To find the thickness of a film with (100) faces giving HfMoSi (Pnma) a mean nearest-neighbour distance of 2.5417 Å (tolerance 0.0010 Å), a series of PET-OMAD-S calculations was run in UPET. Settings other than 3.5, 6.9, 10.4 and 13.8 Å cannot be run.

The first run, at 3.5 Å, gives 2.5352 Å. Because the first run was made at an end setting and gave a value below the target, the search can continue on one side only. The next run uses 6.9 Å and gives 2.5416 Å. This is within the tolerance, and the search ends.